Using PBEsol in GPAW 26.7.0, I compute the defect formation energy of one candidate after another among 8 tin vacancies until one is at 11.8 eV to within 0.1 eV. Listing the outward shift of the neighbours of each candidate, taken from calculations done before:

```
candidate    crystal structure                                                               defect  mean outward shift of neighbours (Å)
GeSn3O8                   Cmmm                           Sn vacancy (site 1 of 2), cell of 23 atoms                                 0.063
Si4Ge3Sn2C3               P3m1                           Sn vacancy (4-fold site), cell of 35 atoms                                 0.244
SiGe4Sn                     C2                                         Sn vacancy, cell of 23 atoms                                −0.165
Si4Ge3Sn                    Cm                                         Sn vacancy, cell of 31 atoms                                −0.431
Ge3SnTe4                    Cm                                         Sn vacancy, cell of 31 atoms                                −0.044
Si7Sn                       Pm  Sn vacancy, −1% biaxial strain in the (001) plane, cell of 31 atoms                                −0.485
Si4GeSn2C5                P3m1                           Sn vacancy (site 2 of 2), cell of 35 atoms                                 0.054
GeSn                      P3m1                          Sn vacancy (next to 4 Sn), cell of 31 atoms                                −0.596
```

From what I have seen before for tin vacancies, the outward shift of the neighbours and the defect formation energy tend to rise together. I pick candidates on that basis.

The first candidate is the Sn vacancy in GeSn, and its defect formation energy comes out as 1.0 eV. Too low. I moved to the Sn vacancy in GeSn3O8, whose outward shift of the neighbours is larger (0.063 Å), and got 11.9 eV. This is within tolerance, so the search ends here after two runs.